This search went through 11 crystals that contain gallium to find one with a minimum direct gap of 0.714 eV, within 0.090 eV, with the minimum direct gap obtained for each candidate in turn from PBE+D3 calculations in CP2K.

Earlier calculations had given the volume per atom for every candidate. The values were as follows.

| candidate | structure | volume per atom (Å³) |
|---|---|---|
| AlGa3O6 | Cm | 10.507 |
| GaS | P-6m2 | 21.645 |
| GaPO4 | P3_121 | 12.905 |
| MgGa2N2 | R-3m | 11.871 |
| GaAgH4O4 | P2/m | 9.416 |
| GaAgSe2 | I-42d | 24.928 |
| GaInO2 | R3m | 15.486 |
| AlGa2SbAs2 | I-4m2 | 25.347 |
| Al3GaSb4 | I-42m | 29.852 |
| GaAlAs2 | R3m | 23.315 |
| AlGaBP3 | P3m1 | 17.550 |

Previous results for crystals that contain gallium pointed to a smaller minimum direct gap in those with a larger volume per atom, and this served as the guide for the search. The search began with AlGa2SbAs2. Its minimum direct gap was calculated as 0.215 eV. That was too low, so a crystal with a smaller volume per atom came next: GaAlAs2, whose volume per atom was 23.315 Å³. It gave 0.751 eV. With this result close enough to 0.714 eV, the search among the crystals was complete.